The target here is a mean nearest-neighbour distance of 1.641 Å for C (diamond), accepted within 0.040 Å. Runs at different values of the share of C replaced by Ge are calculated with PET-OMat-S in UPET until one meets it. Runs are available only at the following settings: 0, 12.5, 50, 75 and 100 %.

A first run is made at 75 %. It gives 2.181 Å. The result lies above the target. With only one run, the direction is not yet known, so the next run is placed at 50 %. It gives 1.993 Å. A linear estimate from the last two results places the target near 3 %. The next run is therefore at 0 %, the closest setting available, and it gives 1.548 Å. A straight line through the last two runs reaches the target at about 10 %. The nearest available setting is 12.5 %, which gives 1.655 Å. With 1.655 Å at 12.5 %, the target is met, and the search ends after four runs.